This part of the report searches 8 crystals of space group Immm for one with a maximum zone-centre phonon frequency without LO shift of 382.81 cm⁻¹, within 20.00 cm⁻¹, and the maximum zone-centre phonon frequency without LO shift of each candidate is calculated in turn with PBE in the unnamed code. Earlier calculations provide the bulk modulus of all the candidates, and these values are collected in the following table.

<table>
<tr><th>candidate</th><th>bulk modulus (GPa)</th></tr>
<tr><td>MgPb2TeSe2</td><td>46.26</td></tr>
<tr><td>YSc2N3</td><td>181.23</td></tr>
<tr><td>Si3SnO8</td><td>232.37</td></tr>
<tr><td>Zr3HfO8</td><td>198.51</td></tr>
<tr><td>Ta3Mo2C5</td><td>326.23</td></tr>
<tr><td>ZrTi2N3</td><td>258.03</td></tr>
<tr><td>CdPb2TeSe2</td><td>46.35</td></tr>
<tr><td>Ni2RuSi6</td><td>153.72</td></tr>
</table>

Earlier results for crystals of space group Immm show that those with a higher bulk modulus mostly also have a higher maximum zone-centre phonon frequency without LO shift, and this trend was used to guide the choice of candidates.

Starting with ZrTi2N3, the maximum zone-centre phonon frequency without LO shift comes out as 558.95 cm⁻¹. Since the result is too high, I chose a crystal with a lower bulk modulus next, namely Zr3HfO8 (198.51 GPa), and it gives 752.56 cm⁻¹. Against the rule of thumb, Zr3HfO8 moved the result further from the target, which shows that the bulk modulus alone does not decide the outcome, and the search goes on. Since the result is too high, I chose a crystal with a lower bulk modulus next, namely CdPb2TeSe2 (46.35 GPa), and it gives 116.12 cm⁻¹. Because the last result is too low, Ni2RuSi6 was taken next, as its bulk modulus of 153.72 GPa is higher, and the calculation gives 377.00 cm⁻¹. Since this result lies within the tolerance, this crystal is the one being looked for, and the search was complete after four runs.